The question is at which pressure the density of InCuO2 (P4mm) reaches 7.6 g/cm³, within 0.1 g/cm³. This is answered by calculations with PBEsol in VASP. It should be kept in mind that calculations are possible at 0, 3, 9 and 12 GPa and at no other settings.

The initial run was done at 0 GPa and yields 7.3 g/cm³. The value so far is too low. Since pressure raises the density, the next run uses 9 GPa, which gives 7.9 g/cm³. A linear estimate from the last two runs puts the target at about 4.5 GPa. The closest setting available, 3 GPa, was used and gives 7.6 g/cm³. With this, the tolerance is satisfied and the search was stopped.